This section asks which of 14 crystals that contain platinum reaches an effective hole mass of 2.543 mₑ, to within 0.100 mₑ. Candidates are calculated one by one with PBEsol in the unnamed code.

The table below lists the minimum direct gap for each candidate. The values come from earlier calculations.

```
candidate       structure  minimum direct gap (eV)
K4PdPt               R-3m                     0.91
Ti2GaPt2Sb          I-42d                     0.74
YPtSb        half-Heusler                     0.35
Rb4PdPt              R-3m                     1.02
SrPtTeO6             P312                     2.40
PdPtI4                 Pc                     0.67
Cs2Pt3Se2S2          Fmm2                     1.47
PtSnS4               Imma                     0.97
Cs2PtCl6            Fm-3m                     1.95
Zr4PdPt3Ge4         P-43m                     0.99
Mg2Pt3O8           P6_3mc                     1.12
Ti4PdPt3Ge4         P-43m                     0.87
Hf2InPt2Sb          I-42d                     0.89
ScPtSb       half-Heusler                     0.87
```

Earlier results for crystals that contain platinum point to a relation between minimum direct gap and effective hole mass. A larger minimum direct gap mostly comes with a larger effective hole mass. The search is guided by this relation. The search starts with Ti4PdPt3Ge4, which gives 0.696 mₑ. Being below the target, this calls for a candidate with a larger minimum direct gap. Cs2Pt3Se2S2, at 1.47 eV, gives 1.002 mₑ. A result that is too low calls for a larger minimum direct gap. The candidate Cs2PtCl6 has 1.95 eV. It yields 3.310 mₑ. The three runs did not yield a crystal that meets the target of 2.543 mₑ. On the basis of the results and the search rule, such a crystal would have a minimum direct gap between 1.47 eV and 1.95 eV. There is no remaining candidate in that range. The closest value obtained was 3.310 mₑ, for Cs2PtCl6.